## Picking one of the crystals of space group Pna2_1 by its formation energy

The task is to find which of 12 crystals of space group Pna2_1 has a formation energy of −1.58 eV/atom, within 0.10 eV/atom. The formation energy is calculated one candidate at a time with PBE in VASP 6.6.1.

Previous calculations provide the volume per atom of all candidates, as follows:

| candidate | volume per atom (Å³) |
|---|---|
| ZnSiN2 | 10.6 |
| InNiSb | 21.3 |
| GaInO3 | 11.1 |
| GaCuO2 | 12.4 |
| Li3CuF6 | 10.3 |
| CdAs2 | 28.5 |
| CrAsP4 | 16.3 |
| CrInO3 | 10.9 |
| ScInN2 | 15.3 |
| ZnSnN2 | 13.9 |
| RbAlO2 | 16.1 |
| Tl2NiAuSn2 | 24.3 |

Earlier results for crystals of space group Pna2_1 show that those with a larger volume per atom mostly have a higher formation energy. That gives a sensible way to choose which candidate to try. Starting with ZnSnN2, the calculated formation energy is 0.04 eV/atom. The value is too high. Going to a smaller volume per atom leads to Li3CuF6 at 10.3 Å³, which gives −2.35 eV/atom. From a linear estimate based on the last two results, a volume per atom of about 11.5 Å³ is needed. Among the remaining crystals GaInO3, at 11.1 Å³, is nearest to that. It gives −1.64 eV/atom. This is close enough to the target of −1.58 eV/atom, so the search ends here, after three runs.